This search goes through 11 crystals that contain selenium to find one with a formation energy of -0.64 eV/atom within 0.01 eV/atom. Candidates are calculated one by one using PBEsol+D3(BJ) in VASP.

The table below lists the mean atomic mass of each candidate, which is already known.

```
candidate,mean atomic mass (u)
InCuSe2 (P-4m2),84.08
Cd4Se3S (P-43m),89.83
Al2TeSe (R3m),65.13
Hg5TeSe4 (I-4m2),144.64
Ca3SeC (Pm-3m),42.24
InCuSeS (Pmm2),72.35
In2SeS (R3m),85.17
MgCdHgSe3 (P3m1),95.70
Mg5TeSe4 (I-4m2),56.50
In2TeSe (R3m),109.05
Cd4TeSe2S (P-42m),95.91
```

Among crystals that contain selenium, a higher mean atomic mass mostly goes with a higher formation energy, according to earlier results. That helps us decide which candidate to try.

Our first candidate, In2SeS, gives a formation energy of -0.50 eV/atom.

Too high. We pick Al2TeSe, whose mean atomic mass is lower at 65.13 u, and obtain -0.38 eV/atom.

The result for Al2TeSe breaks the rule of thumb, a reminder that the mean atomic mass is not the only factor. The search continues. We are above the target. The next crystal, Ca3SeC, has a lower mean atomic mass (42.24 u) and gives -0.64 eV/atom.

This is the crystal we were looking for, so the search stops here.